Using PBEsol in the unnamed plane-wave code, we searched for the strain along [001] under uniaxial stress at which the volume per atom of HfC (rock salt) equalled 12.346 Å³ within 0.020 Å³. Calculations were limited to the settings -3, -1.5, 0, +1.5 and +3 %.

A first run was made at −1.5 %. It gave 12.099 Å³.

At this stage the value was too low. It is known that stretching a crystal usually gives it more volume. The search therefore continued with +1.5 %, and the result was 12.345 Å³.

The run at +1.5 % gave 12.345 Å³, which was within the tolerance, so the search ended there.